Finding the biaxial strain in the (0001) plane that gives WMoS4 (P-6m2) a chosen mean nearest-neighbour distance

The task is to find the biaxial strain in the (0001) plane at which WMoS4 (P-6m2) has a mean nearest-neighbour distance of 2.4144 Å, within 0.0010 Å. Calculations with rev-vdW-DF2, run in CP2K, provide the answer. The available runs cover -1, 0, +1 and +2 % and nothing in between.

A first run at 0 % returns 2.4210 Å. It is known that stretching a crystal usually moves its atoms apart. With the current value too high, the search moves to -1 % and obtains 2.4144 Å. This result falls inside the tolerance, and the search stops here.